# Screening crystals that contain germanium for a wanted transverse speed of sound

Task: find which of 10 crystals that contain germanium has a transverse speed of sound of 1.776 km/s within 0.070 km/s, calculating the transverse speed of sound with r2SCAN in the unnamed plane-wave code for one candidate at a time.

Mean nearest-neighbour distance for each candidate, from earlier calculations:

| candidate | mean nearest-neighbour distance (Å) |
|---|---|
| ZnGeAs2 (I-42d) | 2.4451 |
| GeSn2Se4 (C2/m) | 2.7619 |
| TiTaSi2Ge2 (F222) | 2.5732 |
| Ge5C3 (P-43m) | 2.0841 |
| KGeSb (P6_3mc) | 2.9709 |
| Si2GeSn (P31m) | 2.4345 |
| VWGe (I4mm) | 2.6595 |
| PtWGe2 (Heusler) | 2.6952 |
| In4GeSb2Se (I-42m) | 2.6992 |
| Ge3Se2S (Immm) | 2.7479 |

Guide: for crystals that contain germanium, earlier results show a lower transverse speed of sound mostly where the mean nearest-neighbour distance is larger. For In4GeSb2Se, tried first, the transverse speed of sound comes out at 1.996 km/s. Too high. Next is GeSn2Se4, whose mean nearest-neighbour distance is larger (2.7619 Å). Result: 1.797 km/s. This is the crystal sought. The search took two runs.